**Searching films with (11-20) faces for a target ionisation energy**

Which of 10 films with (11-20) faces has an ionisation energy of 5.31 eV, within 0.10 eV? The ionisation energy is calculated for one candidate at a time with HSE06 in VASP 6.6.1. Before these calculations, the structures had been relaxed with a different method, PBEsol. Before the search begins, the band gap of each candidate is taken from earlier calculations and listed in the table that follows.

```
candidate          crystal structure                    film  band gap (eV)
LiNbO3(11-20)                    R3c                   5.1 Å          4.995
GeTe(11-20)                      R3m                  10.4 Å          0.773
SiSnC(11-20)                    P3m1                   3.6 Å          1.767
BN(11-20)                   wurtzite                   6.4 Å          5.034
Al2TeC(11-20)                    R3m                   9.1 Å          1.110
ZnBe3Se2S2(11-20)                R3m                   7.2 Å          3.546
In4SbAsP2(11-20)                   –  9 Å, As at the surface          1.534
Al4AsP3(11-20)                   R3m                   9.8 Å          1.557
BaHfN2(11-20)                    R3m                   5.5 Å          0.983
ZrSiC2(11-20)                    R3m                   4.9 Å          0.456
```

For films with (11-20) faces, earlier results indicate that the ionisation energy is mostly higher where the band gap is larger. The search uses this to decide which candidate to try.

The search begins with LiNbO3(11-20), which gives 7.38 eV. Since the value is too high, a candidate with a smaller band gap is chosen next. This is SiSnC(11-20), whose band gap is 1.767 eV, and its result is 5.55 eV. The last two results, joined by a straight line, meet the target at a band gap of about 1.344 eV. Of the remaining crystals, In4SbAsP2(11-20) (1.534 eV) is closest. It gives 5.36 eV. The search is complete after three runs, because this crystal matches the target within the tolerance.